At which pressure does the volume per atom of Al2Ru (I4/mmm) come to 13.689 Å³, to within 0.040 Å³? This is answered here by PBE calculations using VASP. Runs are limited to the following settings: 0, 4, 8 and 12 GPa.

The first run, at 0 GPa, gives 14.004 Å³. Because pressure lowers the volume per atom, a value that is too high indicates on which side the search should continue. Accordingly, 4 GPa is tried next, and 13.691 Å³ is obtained. With this result inside the tolerance, the search is complete after two runs.